Finding the biaxial strain in the (001) plane that gives LiCr4AsO8 (I-4m2) a target in-plane stress

For LiCr4AsO8 (I-4m2), the biaxial strain in the (001) plane is sought at which the in-plane stress comes to 0.8 GPa (within 0.2 GPa). Calculations with PBEsol in Quantum ESPRESSO 7.5 were used for this. It should be kept in mind that calculations are possible at -1, -0.5, +0.5 and +1 % and at no other settings.

The initial run was done at -1 % and yields -1.8 GPa.

The value so far is too low. Since more stretching needs more tensile stress, the next run uses +0.5 %, which gives 0.8 GPa.

The result is close enough to the target of 0.8 GPa, and two runs were needed in total.